## Screening crystals of four elements by refractive index

This search goes through 8 crystals of four elements to find one with a refractive index of 2.231, within 0.003. Candidates are calculated one by one with AK13, using VASP 6.6.1. All structures had first been relaxed with PBEsol. The properties were then calculated with another method. The table below lists the minimum direct gap for each candidate. These values come from earlier calculations.

```
candidate	structure	minimum direct gap (eV)
Ba2ZrTiO6	Fm-3m	2.9
Al2GaInN4	P3m1	1.9
Al2InBN4	P3m1	1.7
Ba2HfTiO6	Fm-3m	3.0
Ba2TiSnO6	Fm-3m	3.4
YAl2InN4	P3m1	2.3
ScAl2InN4	P3m1	2.4
Ba2TiPbO6	Fm-3m	1.9
```

Among crystals of four elements, a larger minimum direct gap mostly goes with a lower refractive index, as earlier results show. We use this to choose among the candidates.

1. The first candidate is YAl2InN4. Its refractive index comes out as 2.292.
2. The result is above the target. The next choice is a crystal with a larger minimum direct gap: Ba2HfTiO6, at 3.0 eV. It gives 2.230.

This crystal meets the target of 2.231 within the tolerance. The search ends here, after two runs.